Adjusting thickness of a film with (110) faces to reach a chosen work function in FeCo (CsCl type)

Here the thickness of a film with (110) faces is varied until the calculated work function of FeCo (CsCl type) lies within 0.010 eV of 4.721 eV. All runs use r2SCAN in the unnamed plane-wave code. The geometries entering the workflow had already been relaxed using PBEsol, not the method of the property calculations. The available settings are 4, 5.9, 7.9 and 9.9 Å, and runs at any other setting are not possible.

The first run, at 9.9 Å, gives 4.963 eV. With the starting setting at the edge of what is available and its result above the target, the search can only proceed in one direction. It moves to 7.9 Å, where the calculation returns 4.944 eV. The last step moved the value in the right direction but not far enough, so the next run goes further, to 4 Å, and gives 4.726 eV. With this, the target of 4.721 eV is met within the tolerance, and no further runs are needed.